### A crystal with the wanted band gap among crystals of space group Pnma

Which of 14 crystals of space group Pnma reaches a band gap of 1.76 eV, within 0.20 eV? We compute candidates one by one using PBEsol in VASP. Earlier calculations give the formation energy for each candidate, listed in the table below.

| candidate | formation energy (eV/atom) |
|---|---|
| MgInBr3 | -1.279 |
| CaAgSb | -0.718 |
| BiSbTe3 | -0.124 |
| NiSi | -0.592 |
| CsBaBr3 | -2.200 |
| Pd3P | -0.526 |
| EuH2 | -0.661 |
| LiZnF3 | -2.545 |
| SrCaGe | -0.637 |
| LaScSe3 | -1.893 |
| SnTeO4 | -0.956 |
| SrCaO2 | -2.844 |
| NbP | -0.953 |
| InPd2 | -0.526 |

Within crystals of space group Pnma, earlier results show that a higher formation energy mostly means a smaller band gap. The search relies on this rule for these crystals only. We begin the search at LiZnF3, which yields 3.95 eV. The result lies above the target. Next is MgInBr3, whose formation energy is higher (-1.279 eV/atom), and it yields 1.67 eV. This crystal is the one the search looks for, so it stops here.